The aim is to find, among 14 crystals of space group R-3m, one with a volume per atom of 32.83 Å³, within 0.90 Å³. Candidates are calculated one by one with rVV10 in VASP.

Known values of mean atomic mass for the candidates:

```
candidate  mean atomic mass (u)
Ga2TeSe2                     85
As2Te3                      107
Ta2Si4C5                     49
CoNi                         59
GeSb2Te4                    118
Sb2TeSe2                    106
HfGeN2                       70
KGaO2                        35
ZrS2                         52
B4C                          11
YTlS2                        89
SnSb2Te4                    125
Sc2TeSe2                     75
CoCl2                        43
```

Trend from earlier results, limited to crystals of space group R-3m: higher mean atomic mass, mostly larger volume per atom. Candidates are picked accordingly.

Starting with B4C gives a volume per atom of 7.43 Å³.

Too low. The next choice is Sb2TeSe2, whose mean atomic mass is higher at 106 u. It yields 30.23 Å³.

Linear estimate: mean atomic mass about 117 u. Nearest remaining candidate: GeSb2Te4, at 118 u. Result: 32.74 Å³.

The target value 32.83 Å³ is met by this crystal, and the search stops.